## Screening crystals with the cubic perovskite structure by volume per atom

This report follows a search among 14 crystals with the cubic perovskite structure. The target is a volume per atom of 20.96 Å³ within 0.70 Å³, and we calculate each candidate with PBE in the unnamed plane-wave code. The following table gives the known mean atomic mass for each candidate.

```
candidate  mean atomic mass (u)
NaMgBr3                      57
CdCuI3                      111
TiAsS3                       44
NaPtCl3                      65
LiTlF3                       54
AgPdS3                       62
NaCdI3                      103
TaInS3                       78
NaZnCl3                      39
GaPtSe3                     100
YTiTe3                      104
ScBS3                        30
ZnTlBr3                     102
MgVS3                        34
```

Among crystals with the cubic perovskite structure, a higher mean atomic mass mostly goes with a larger volume per atom, according to earlier results. The search uses this to pick candidates.

The first candidate is YTiTe3, and its volume per atom comes out at 30.56 Å³. To bring the value down, we take NaPtCl3, a crystal with a lower mean atomic mass of 65 u. The result is 24.07 Å³. By linear estimate from the last two results, the target lies near a mean atomic mass of 46 u. The closest remaining candidate, TiAsS3 at 44 u, gives 20.54 Å³. This is the crystal in question, and the search ends after three runs.